Search among crystals of space group P3m1 for a target density of states near the Fermi level

The density of states near the Fermi level of 12 crystals of space group P3m1 is calculated one candidate at a time, with LDA in ABINIT, until one reaches 0.26 states/eV per atom within 0.01 states/eV per atom. Structures were relaxed beforehand with rev-vdW-DF2.

Each candidate is listed with its known mean atomic mass:

| candidate | mean atomic mass (u) |
|---|---|
| GaGe2SbTe5 | 108 |
| SiC | 20 |
| AlSbPN | 48 |
| PtMoTe3Se | 125 |
| GaInBiCl | 107 |
| GaBPN | 31 |
| InBSbN | 65 |
| AlTlPN | 69 |
| VMoTe3Se | 101 |
| CuGeSb2S5 | 60 |
| GaInSbCl | 85 |
| AlBPN | 21 |

Within crystals of space group P3m1, earlier results show mean atomic mass and density of states near the Fermi level mostly rising together, a higher mean atomic mass with a higher density of states near the Fermi level. This guides the search.

First candidate: VMoTe3Se. Its density of states near the Fermi level comes out as 0.40 states/eV per atom. Too high. Next is a crystal with a lower mean atomic mass: CuGeSb2S5, at 60 u. It gives 0.46 states/eV per atom. CuGeSb2S5 gives a result further from the target, contrary to the rule of thumb. So more than mean atomic mass matters. Since the value exceeds the target, the next candidate is SiC, whose mean atomic mass is lower at 20 u. Its result is 0.26 states/eV per atom. This is within the tolerance, and the search stops at this crystal after three runs.